# Finding the right pressure for the Poisson's ratio of RuSe2 (Pa-3)

Our aim was to tune the pressure until the Poisson's ratio of RuSe2 (Pa-3) came within 0.001 of 0.253. All runs were done in VASP 6.6.1 with PBEsol. Only the settings 0, 1.5, 3, 4.5 and 6 GPa were possible for the runs.

At 0 GPa, the result is 0.237. The value from the first run, at the extreme setting, was too low. With only one direction left to go, we moved on to 1.5 GPa. This run gave 0.243. Following a straight line through the two latest points, the target should be at roughly 4.0 GPa. At 4.5 GPa, the closest setting available, we get 0.253. This is close enough to 0.253, and we are done after three runs.

For reference, the following table collects every run described above in the order they were done.

```
pressure (GPa)	Poisson's ratio
0	0.237
1.5	0.243
4.5	0.253
```